You wanted to know what shear strain between [001] and [110] brings the band gap of InP (zinc blende) to 0.51 eV, give or take 0.01 eV. I ran PBEsol calculations in GPAW 26.7.0 to find out. The set-up only allows runs at 0, +2.25, +4.5 and +6.75 %, so I can't check any intermediate values.

At 0 %, the starting point, the result was 0.59 eV. The first run used a setting at one end of the range, and its result was too high. That leaves only the settings on one side, so I tried +2.25 % next, which gave 0.51 eV. That falls within the tolerance, so no further runs were needed.